For TiGe2 (Fddd), we seek the biaxial strain in the (001) plane at which the density comes to 6.944 g/cm³ within 0.020 g/cm³, using r2SCAN calculations in VASP. Calculations are available only at -2.25, -1.5, -0.75 and 0 %, so the answer must be chosen from these settings.

In the first run, at 0 %, the value obtained is 6.752 g/cm³.

It is known that stretching a crystal usually lowers its density. The present value is too low, so the search moves to -1.5 % and obtains 6.910 g/cm³.

Still short of the target, the search continues in the same direction at -2.25 %, which yields 6.991 g/cm³.

Neither -2.25 % nor -1.5 % reaches 6.944 g/cm³ within the tolerance, although their results enclose it and the two settings are neighbours. The better of them is -1.5 %, giving 6.910 g/cm³. A straight line between their results meets the target at about -1.81 %.